# Determination of the biaxial strain in the (0001) plane yielding a specified density for Al3Ga2Sb4P (R3m)

For Al3Ga2Sb4P (R3m), the biaxial strain in the (0001) plane that brings the density to 4.561 g/cm³ within 0.010 g/cm³ was sought through calculations with r2SCAN in VASP. Results can be obtained at -1, 0, +1 and +2 %, and at no other settings.

Initially, a value of 4.486 g/cm³ was obtained at 0 %.

The result up to this point was too low. This, together with the fact that stretching a crystal usually lowers its density, led to -1 % being calculated next, and 4.555 g/cm³ was obtained.

As this falls within the tolerance, no further settings were examined.